To find, among 10 crystals of space group R3m, the one with a minimum direct gap of 4.58 eV, within 0.10 eV, I calculated the candidates one by one using PBE in GPAW. For each candidate, the formation energy is known from earlier calculations. Here they are:

```
candidate	formation energy (eV/atom)
GeSnTe2	-0.180
KAgIBr	-1.001
ZrSi3O8	-2.779
Cs2GaTlCl3F3	-1.754
GeSnS2	-0.311
ScAuSeS	-0.885
Y2CdP2Br2	-1.195
GeSnSe2	-0.321
HfSnPb2O6	-1.947
KNbO3	-2.549
```

In earlier results for crystals of space group R3m, the ones with a higher formation energy mostly have a smaller minimum direct gap, so I picked candidates with that in mind.

1. The search began with GeSnS2, at 0.35 eV.
2. Since the result was below the target, I moved to ZrSi3O8, with a lower formation energy of -2.779 eV/atom, and got 4.54 eV.

That matches 4.58 eV, so this crystal is the one the search was after.